The question was at which biaxial strain in the (0001) plane the in-plane stress of MoS2 (R3m) reaches -1.9 GPa, within 0.4 GPa. We answered it with rev-vdW-DF2 calculations in Quantum ESPRESSO 7.5. Runs were only possible at -1.5, -0.75, +0.75 and +1.5 %.

The search began at +0.75 %. The result was 2.0 GPa. Because more stretching needs more tensile stress and the last result was too high, the next setting followed directly: -1.5 %. Its run gave -4.3 GPa.

A straight line through the last two runs reached the target at about -0.64 %. The nearest available setting was -0.75 %, which gave -2.1 GPa. This was close enough to -1.9 GPa, which ended the search after three runs.